Tuning the lattice parameter a of Fe (bcc) through the share of Fe replaced by Pd

The aim is to find the share of Fe replaced by Pd at which Fe (bcc) has a lattice parameter a of 2.906 Å, to within 0.002 Å. The runs use r2SCAN in the unnamed code. Only a fixed set of settings can be run here: 0, 3.12, 6.25 and 12.5 %.

At 0 %, the result is 2.867 Å. Too low on the first run, at the edge of the range. Only one direction is left to search. With 6.25 %, the result is 2.887 Å.

A straight line through the last two runs reaches the target at about 12.2 %. The nearest available setting is 12.5 %, which gives 2.907 Å. That is within the tolerance, so the search stops here.

Below is a summary of the runs, in the sequence they were carried out.

| share replaced (%) | a (Å) |
|---|---|
| 0 | 2.867 |
| 6.25 | 2.887 |
| 12.5 | 2.907 |